Among 15 crystals that contain aluminium, one with a band gap of 1.377 eV, to within 0.100 eV, is sought. Each candidate is calculated in turn with LDA in ABINIT. Structures used here come from an earlier relaxation with PBEsol. The candidates and their known mean atomic masses are:

| candidate | mean atomic mass (u) |
|---|---|
| Al2GaN3 (P-3m1) | 28 |
| NaAlAgBS4 (I-4) | 37 |
| GaAl3N4 (Pm) | 26 |
| GaAl3As4 (P-43m) | 56 |
| AlRu (P2_13) | 64 |
| AlGaBi2 (P3m1) | 129 |
| GaAlSb2 (I-42d) | 85 |
| VAlO4 (P-42_1m) | 24 |
| Al2GaSb2As (P3m1) | 74 |
| AlNi (CsCl type) | 43 |
| Al2GaInN4 (I-4) | 37 |
| ScAlAs2 (P3m1) | 55 |
| GaAlN2 (P4/mmm) | 31 |
| Ta3Nb3Al2 (R32) | 109 |
| HfAlPd2 (I4/mmm) | 105 |

Among crystals that contain aluminium, a higher mean atomic mass has mostly gone with a smaller band gap in earlier results. The search uses this to pick the next candidate. For NaAlAgBS4, the first candidate, the band gap comes out as 2.151 eV. With the value too high, the next candidate is GaAl3As4, with a higher mean atomic mass (56 u). It yields 0.981 eV. The last two results, joined by a straight line, point to a mean atomic mass of about 50 u. ScAlAs2, at 55 u, is the closest left and gives 1.418 eV. The target is met by ScAlAs2, at 1.418 eV, after three runs.